The question is which pressure gives BaTiO3 (R3m) a lattice parameter c of 6.8977 Å, allowing a deviation of 0.0100 Å. I answer it with GPAW 26.7.0, at the PBEsol level. For this question I am restricted to runs at 0, 4, 8 and 16 GPa.

The first run, at 0 GPa, gives 6.9409 Å. Because pressure usually shortens the lattice parameters, a value that is too high tells me which side to search. I choose 4 GPa and obtain 6.8666 Å. No available setting meets the target. The neighbouring settings 0 GPa and 4 GPa give results on either side of 6.8977 Å, and neither is close enough. I report 4 GPa as the closest, with 6.8666 Å, and estimate by linear interpolation that the target would be reached at about 2.3 GPa.